# Finding the biaxial strain in the (001) plane at which W2MoSi6 (C222) reaches a wanted volume per atom

This search targets a volume per atom of 13.40 Å³ (within 0.02 Å³) for W2MoSi6 (C222), varying the biaxial strain in the (001) plane. All runs use PBE in VASP. Runs can be performed at -1, -0.5, 0, +0.5 and +1 %, but not at any intermediate setting.

At 0 %, the first result is 13.59 Å³.

Given that stretching a crystal usually gives it more volume, we step from a result that is too high to −1 %. There we find 13.41 Å³. The result falls within the tolerance, and no further runs are needed.